The density of CaYMg4 (P-6m2) should come to 2.415 g/cm³, within 0.006 g/cm³. Runs with WC in SIESTA 5.4.2 search for the biaxial strain in the (0001) plane that gives it. Calculations can be done at -1.6, -0.8, 0, +0.8 and +1.6 % and at no other settings.

Starting at 0 % gives 2.388 g/cm³. The current result is too low. This points to −1.6 %, because stretching a crystal usually lowers its density, and the run at −1.6 % gives 2.446 g/cm³.

A straight line through the last two runs reaches the target at about −0.74 %. The nearest available setting, −0.8 %, gives 2.417 g/cm³. That is close enough to the target of 2.415 g/cm³, and the search stops after three runs.